Which of these 12 crystals of the WC type has a mean nearest-neighbour distance of 2.9094 Å, to within 0.0300 Å? We work through them one at a time with revTPSS in VASP. The candidates and their known mean atomic mass are listed in the table below.

| candidate | mean atomic mass (u) |
|---|---|
| GaN | 41.9 |
| LiPd | 56.7 |
| LiPb | 107.1 |
| FePd | 81.1 |
| ZrTe | 109.4 |
| CoPd | 82.7 |
| CdPb | 159.8 |
| ZnPb | 136.3 |
| HfS | 105.3 |
| NiPd | 82.6 |
| WP | 107.4 |
| HgPb | 203.9 |

Among crystals of the WC type, a higher mean atomic mass mostly goes with a larger mean nearest-neighbour distance, according to earlier results. This tells us where to look first.

For LiPd, the first candidate, the mean nearest-neighbour distance is 2.6167 Å.

Below target, so we go to HfS, whose mean atomic mass is higher at 105.3 u. Result: 2.5934 Å.

The result for HfS moved away from the target, against the rule of thumb, so the mean atomic mass is not all that counts. We carry on with the search. To bring the value up we choose a higher mean atomic mass: ZnPb has 136.3 u and gives 2.9780 Å.

Above target, so we go to ZrTe, whose mean atomic mass is lower at 109.4 u. Result: 2.9064 Å.

That is close enough to 2.9094 Å, and this crystal is the one we were after.